## Dependence of the lattice parameter a of ZnCdSeS (P3m1) on pressure

The question is which pressure gives ZnCdSeS (P3m1) a lattice parameter a of 3.930 Å, allowing 0.006 Å. It is settled by LDA calculations in CP2K. The data cover the settings 0, 2, 4 and 6 GPa and no others.

A first calculation at 4 GPa returns 3.892 Å. So far the result is too low, and pressure usually shortens the lattice parameters. The search therefore moves to 2 GPa, which gives 3.931 Å. Here the result is close enough to 3.930 Å to fall within the tolerance, which ends the search. By interpolation, the setting for exactly 3.930 Å is about 2.05 GPa.